At which biaxial strain in the (001) plane does the minimum direct gap of Si5GeN8 (I-4) reach 3.61 eV, within 0.01 eV? This was determined with PBE+D3 calculations in CP2K. Structural relaxation had been carried out separately with PBE, prior to the calculations reported here. Runs are restricted to -0.8, 0, +0.8 and +1.6 %.

At 0 %, the initial value is 3.73 eV. A second run at -0.8 % is needed, since the first value lies above the target and says nothing about the direction. It returns 3.78 eV. A straight line through the last two runs reaches the target at about +1.92 %. The nearest available setting is +1.6 %, which gives 3.61 eV. This lies within the tolerance, so the search ends here.